At which thickness of a film with (010) faces does the surface energy of AlAu (P2_1/m) reach 1.06 J/m², within 0.01 J/m²? We answer this with calculations using PBE in CP2K. Only the following settings can be used in a run: 3.5, 5.2, 7 and 8.7 Å.

At 3.5 Å, the first run gives 0.91 J/m².

The result of the first run, made at the edge of the range of settings, was below the target. This leaves settings on one side only. Of these, 7 Å is run next, with the result 1.04 J/m².

The result moved toward the target but did not reach it. So we go further, to 8.7 Å, and get 1.06 J/m².

This lies within the tolerance around the target, and the search is complete after three runs.